### Memo: share of Gd replaced by Y needed to reach a target lattice parameter c for Gd2CuO4 (I4/mmm)

Target: a lattice parameter c of 11.8314 Å for Gd2CuO4 (I4/mmm), within 0.0080 Å. The setting varied is share of Gd replaced by Y, and the lattice parameter c is calculated with MACE-MPA-0 using MACE. Runs are available only at 0, 25, 50, 75 and 100 %.

The first run, at 75 %, gives 11.8105 Å. A second point is needed to find the direction, as the value is too low. At 25 % it is 11.8868 Å. The next setting comes from a straight line through the last two runs, which hits the target at roughly 61 %. Nearest available is 50 %, with 11.8509 Å. Result of the search: no setting found. The target, 11.8314 Å, falls between the values for the neighbouring settings 50 % and 75 %, and neither is close enough. 50 % is nearer, at 11.8509 Å. Interpolating linearly, the target would be reached at about 62 %.